Using PBEsol in the unnamed plane-wave code, we calculate the density of states near the Fermi level of 10 films that contain molybdenum one by one until we find a value within 0.020 states/eV per atom of 0.852 states/eV per atom.

Previous calculations provide the mean nearest-neighbour distance for every candidate:

| candidate | crystal structure | film | mean nearest-neighbour distance (Å) |
|---|---|---|---|
| HfTiMo2Si4(100) | C2/m | 12.5 Å | 2.4660 |
| VMoN2(10-10) | P-3m1 | 7.2 Å | 2.0125 |
| Ta3WMo2(101) | P4/mmm | 9.1 Å | 2.6771 |
| Ta5Re2W5Mo3(100) | – | 8 Å, Re at the surface | 2.5996 |
| W6Mo(110) | C2/m | 4.3 Å | 2.4930 |
| Mo2O3(10-11) | – | 10 Å, O at the surface | 1.9867 |
| Nb2Mo3(110) | C2/m | 12.7 Å | 2.6628 |
| MoN(11-20) | WC type | 4.3 Å | 2.0727 |
| Ti2ReMoSi2(10-10) | – | 8 Å, Mo at the surface | 2.4794 |
| WMo3C4(100) | Imm2 | 5.8 Å | 2.0786 |

We rely on a trend seen earlier for films that contain molybdenum: where the mean nearest-neighbour distance is larger, the density of states near the Fermi level is mostly higher as well. This helps decide which candidate comes next.

Run 1: Nb2Mo3(110), giving 0.785 states/eV per atom.

The result falls short, so we pick Ta3WMo2(101), with a larger mean nearest-neighbour distance of 2.6771 Å. Its result is 0.845 states/eV per atom.

This crystal meets the target of 0.852 states/eV per atom within the tolerance, so it is the one we were looking for, found after two runs.